## Finding the biaxial strain in the (0001) plane that gives Ga2InP3 (P3m1) a chosen minimum direct gap

Using optB88-vdW in CP2K 2026.2, I searched for the biaxial strain in the (0001) plane at which Ga2InP3 (P3m1) has a minimum direct gap of 0.814 eV, with a tolerance of 0.004 eV. All structures had first been relaxed with r2SCAN, and these relaxed structures were then used for the calculations. In practice, runs were possible at the following settings and no others: -2.25, -1.5, -0.75 and 0 %.

The first run, at -0.75 %, gives 0.857 eV.

This is too high, and one run does not show which way to go, so a second run was made at 0 %. It gives 0.814 eV.

This is close enough to 0.814 eV to meet the tolerance, and so the search ended.